Which of 12 crystals of space group P3m1 has a maximum zone-centre phonon frequency without LO shift of 434 cm⁻¹, within 20 cm⁻¹? We calculate the maximum zone-centre phonon frequency without LO shift for one candidate at a time with PET-MAD-S 1.6 in UPET 0.3.1.

For reference, the following table lists the mean nearest-neighbour distance of each candidate, taken from earlier calculations.

| candidate | mean nearest-neighbour distance (Å) |
|---|---|
| K2Sn2SbP | 2.9850 |
| Si4SnC5 | 1.9016 |
| TaV2Si3C6 | 1.9210 |
| Al2GaSb3 | 2.6688 |
| Ga3SbAsP | 2.4414 |
| Hf2TaSi3C6 | 1.9733 |
| In3P2N | 2.3553 |
| Al4In2As5N | 2.3503 |
| MgZnS2 | 2.3666 |
| HfTiTaN3 | 2.1769 |
| Hg2PCl | 2.5445 |
| CdSiAs2 | 2.4066 |

Earlier results for crystals of space group P3m1 show that those with a larger mean nearest-neighbour distance mostly have a lower maximum zone-centre phonon frequency without LO shift, which helps guide the choice here. The search opens with Si4SnC5, and its maximum zone-centre phonon frequency without LO shift is 935 cm⁻¹. Too high, so a larger mean nearest-neighbour distance is called for. The next choice is Hg2PCl, at 2.5445 Å, and it yields 301 cm⁻¹. A straight line through the last two results puts the target at a mean nearest-neighbour distance of about 2.4096 Å. Of the remaining candidates, CdSiAs2 (2.4066 Å) comes closest, and it gives 434 cm⁻¹. It therefore matches the target of 434 cm⁻¹, and the search is complete.